For CaSe (rock salt), we look for the pressure that gives a volume per atom of 25.243 Å³, accepting a deviation of 0.090 Å³. The runs are done with UPET at the PET-OMAD-S level. No settings other than 0, 1, 2 and 4 GPa can be used for a run.

The starting point is 4 GPa, with a result of 23.549 Å³. Known from physics: pressure lowers the volume per atom. With the current value too low, the search moves to 1 GPa and obtains 24.746 Å³. Drawing a straight line through the last two results, we expect the target near -0.2 GPa. The closest setting we can use is 0 GPa. It gives 25.254 Å³. With this, the target of 25.243 Å³ is met within the tolerance, and the search stops.